Among 14 crystals of three elements, which one has a minimum direct gap of 3.0 eV, to within 0.1 eV? Candidates are calculated one after the other with PBE0 in VASP 6.6.1. Prior to these calculations, all structures were relaxed with PBEsol.

Each candidate is listed below together with its mean atomic mass, which is already known.

```
candidate         structure  mean atomic mass (u)
ScInO3             P6_3/mmc                  41.6
RuSbAs               Pmn2_1                  99.3
Al3SbAs2               Imm2                  58.8
MgZnTe2                P3m1                  86.2
Sc2CS                  P3m1                  33.5
HfSnO4                 Cmmm                  60.2
ZrSnO3     cubic perovskite                  51.6
Li3BiSe3                R3c                  66.7
Ta2Te2Se9              Fdd2                 102.1
HfSiO4                 Pmmm                  45.1
MgCdTe2               I-42d                  98.0
Ga4InP5                 R3m                  54.9
Pb4SeS3                R-3m                 125.5
GaInP2                  R3m                  61.6
```

Previous calculations on crystals of three elements show a tendency for the minimum direct gap to be smaller when the mean atomic mass is higher. This tendency informs the choice of the next candidate.

Li3BiSe3 is taken as the first candidate. The calculated minimum direct gap is 3.9 eV. The value lies above the target. The search therefore moves to MgZnTe2, whose mean atomic mass of 86.2 u is higher, and obtains 2.9 eV. With this result the search is complete after two runs. The crystal matches 3.0 eV within the tolerance.